Tuning the volume per atom of ZrO2 (P2_1/c) by biaxial strain in the (010) plane

The target is a volume per atom of 11.69 Å³ for ZrO2 (P2_1/c), with an accepted deviation of 0.02 Å³. The required biaxial strain in the (010) plane is found from a series of rigid-ion Morse calculations in LAMMPS 22 Jul 2025. Only the settings -1.6, -0.8, 0, +0.8 and +1.6 % are available for runs.

A first calculation at +1.6 % yields 12.00 Å³. The next setting is 0 %, since the value so far is too high and stretching a crystal usually gives it more volume. The run with 0 % returns 11.80 Å³.

From a linear estimate based on the last two results, the target is expected near -0.88 %. The closest setting that can be used is -0.8 %, where 11.68 Å³ is obtained. This result is accepted as within the tolerance, and the search is concluded.

The runs are summarized in the following table in chronological order.

| strain (%) | volume per atom (Å³) |
|---|---|
| 1.6 | 12.00 |
| 0 | 11.80 |
| -0.8 | 11.68 |